The question here is which biaxial strain in the (001) plane gives Zr4Cr2C3N3 (P4mm) an in-plane stress of 3.883 GPa, within 1.000 GPa. It is answered by a series of PET-OMat-S calculations in UPET 0.3.1. Calculations are available only at the settings -2, -1, +1 and +2 %.

The search begins at -1 %, where the result is -5.105 GPa. The value so far is too low. Since more stretching needs more tensile stress, the next run used +2 %, which gave 8.517 GPa. A linear estimate from the last two results places the target near +1.0 %. The closest setting that can be used is +1 %, and it yields 4.483 GPa. This is close enough to the target of 3.883 GPa, and the search stops.